To identify the biaxial strain in the (100) plane giving a strain normal to the plane of -0.66 % (tolerance 0.20 %) for Sc2Ge2O7 (C2/m), we performed MACE-MPA-0+D3(BJ) calculations in MACE at several settings. Runs are available at -1.5, -0.75, +0.75 and +1.5 % and at no other settings.

At -1.5 %, the calculated value is 1.54 %. Because a crystal that is stretched in a plane usually gets thinner across it, a result that is too high points towards +0.75 %. The calculation at that setting gives -0.76 %. This meets the target within the tolerance, and the search is therefore complete.